Picking out one of the oxygen-doped crystals by its change in volume per atom

The aim is to find, among 10 oxygen-doped crystals, a crystal whose change in volume per atom is −0.82 % to within 0.05 %. Each candidate is calculated in turn with PBEsol using Quantum ESPRESSO.

The table below lists the distance to the site's neighbours for each candidate, taken from earlier calculations.

```
candidate,crystal structure,defect,mean distance to neighbours (Å)
Sc2InN3,P-3m1,"O-doped, cell of 24 atoms",2.3141
Ga3InN4,P3m1,"O-doped, cell of 32 atoms",2.0950
TaNb3N4,P-6m2,"O-doped, cell of 32 atoms",2.2303
Cs3BrCl2,P-3m1,"O-doped, cell of 24 atoms",3.2585
Cu3NF3,Pm-3m,"O-doped, cell of 28 atoms",2.1641
Nb2CS,P6_3/mmc,"O-doped, cell of 32 atoms",2.3973
LaY2N3,P-3m1,"O-doped, cell of 24 atoms",2.5309
Zr2HfNbN4,P-6m2,"O-doped, cell of 32 atoms",2.2882
Y2Sc3N5,Immm,"O-doped, cell of 30 atoms",2.3431
ZrN,rock salt,"O-doped, cell of 32 atoms",2.3598
```

Among oxygen-doped crystals, earlier results indicate that a larger distance to the site's neighbours usually goes with a smaller change in volume per atom. That trend is used to guide the search.

The search begins with O-doped TaNb3N4, for which the change in volume per atom is 0.29 %.

That is too high, so the next candidate should have a distance to the site's neighbours that is larger: O-doped LaY2N3, with 2.5309 Å. It gives −0.84 %.

Since this meets the target value −0.82 %, the search is finished.